For GeSb2Te3Se (R3m), we look for the strain along [0001] under uniaxial stress that brings the uniaxial stress to 0.55 GPa, allowing a tolerance of 0.09 GPa. Each run is a PBEsol calculation in VASP. Keep in mind that runs are possible at -2.4, -1.2, +1.2 and +2.4 % and at no other settings.

We begin at -1.2 %, which gives -0.50 GPa.
The result is too low. Physics helps with the next choice here: more stretching needs more tensile stress. Following this, we move to +2.4 %, which gives 0.94 GPa.
By a linear estimate through the last two runs, the target lies near +1.4 %. The run at +1.2 %, the nearest available setting, gives 0.50 GPa.
This is within the tolerance, so the search ends here.

The following table gathers every run discussed so far, listed in the order in which they were performed.

| strain (%) | uniaxial stress (GPa) |
|---|---|
| -1.2 | -0.50 |
| 2.4 | 0.94 |
| 1.2 | 0.50 |